# The biaxial strain in its plane that gives Bi2Te3 (single layer) a chosen mean nearest-neighbour distance

This entry finds the biaxial strain in its plane at which the mean nearest-neighbour distance of Bi2Te3 (single layer) reaches 3.130 Å, within 0.001 Å. Calculations with PBE in the unnamed code supply each value. Only the settings 0, +0.75, +1.5 and +2.25 % are available for this search.

The search begins at 0 %, which yields 3.123 Å. The current value is too low. It is known that stretching a crystal usually moves its atoms apart. This points the search to +0.75 %, and the run there gives 3.130 Å. The value falls within the tolerance of the target, which ends the search.